**Selecting one of the films that contain cadmium by minimum direct gap**

Which of 10 films that contain cadmium has a minimum direct gap of 0.54 eV, within 0.10 eV? To answer this, candidates are calculated one after another using PBE in GPAW 26.7.0. The mean nearest-neighbour distance of each candidate is known from earlier calculations and is listed below.

\begin{tabular}{lrrr}
\hline
candidate & crystal structure & film & mean nearest-neighbour distance (Å) \\
\hline
Cd5Te2Se3(100) & Imm2 & 9.0 Å & 2.67 \\
Cs2CdF4(001) & I4/mmm & 22.3 Å & 2.49 \\
In2CdSe4(101) & I-42m & 5.3 Å & 2.53 \\
ZnCd2Se3(100) & I-4m2 & 4.3 Å & 2.51 \\
Cd2AsCl(11-20) & P3m1 & 4.5 Å & 2.56 \\
BaCd2As2(10-11) & P-3m1 & 10.6 Å & 2.83 \\
CdSn2Te2Se(010) & P2\_1/m & 8.8 Å & 2.83 \\
Cd4SeS3(010) & Cm & 6.4 Å & 2.52 \\
CdSnS3(11-20) & R-3 & 6.6 Å & 2.48 \\
KCdCl3(010) & Pnma & 4.1 Å & 2.60 \\
\hline
\end{tabular}

Previous results show a tendency, within films that contain cadmium, for a larger mean nearest-neighbour distance to go with a smaller minimum direct gap. This informs the order in which candidates are examined.

The search starts with Cd5Te2Se3(100), which gives 1.35 eV. With the value above the target, a candidate with a larger mean nearest-neighbour distance is needed, and BaCd2As2(10-11) (2.83 Å) gives 0.55 eV. The result is within tolerance of the target, which identifies this as the crystal sought.